We ask which of 9 crystals that contain cadmium has an elastic constant C11 of 104.5 GPa, within 2.0 GPa. The elastic constant C11 is calculated with PBEsol in VASP 6.6.1, one candidate at a time. Earlier calculations give the mean nearest-neighbour distance of each candidate, as listed in the following table.

| candidate | mean nearest-neighbour distance (Å) |
|---|---|
| Li2MgCd (F-43m) | 2.900 |
| MgCdS2 (R3m) | 2.465 |
| CdZnS2 (P-4m2) | 2.382 |
| CdHg3Te4 (P-43m) | 2.818 |
| AlCd7 (P4/mmm) | 3.058 |
| MgCdTeSe (P3m1) | 2.641 |
| CdAg2SnTe4 (I-42m) | 2.752 |
| ZrCdO3 (R-3) | 2.085 |
| MnCdTeSe (R3m) | 2.622 |

Earlier results give a useful pointer here: among crystals that contain cadmium, those with a larger mean nearest-neighbour distance tend, in most cases, to have a lower elastic constant C11.

The first candidate is Li2MgCd, and its elastic constant C11 comes out as 40.6 GPa. Being below the target, this result leads us to MnCdTeSe, which has a smaller mean nearest-neighbour distance of 2.622 Å. The calculation returns 71.8 GPa. Drawing a straight line through the two most recent results, the target corresponds to a mean nearest-neighbour distance of roughly 2.331 Å. Of the candidates left, CdZnS2 (2.382 Å) is nearest, and its result is 108.5 GPa. A linear estimate from the last two results suggests a mean nearest-neighbour distance near 2.408 Å. The closest remaining candidate is MgCdS2, with 2.465 Å, which yields 90.0 GPa. After four runs, the search closes without finding the crystal it was looking for. Judging from the results and the guiding rule, that crystal should have a mean nearest-neighbour distance somewhere between 2.382 Å and 2.465 Å, yet no remaining candidate lies in this interval. The nearest value obtained was 108.5 GPa, for CdZnS2.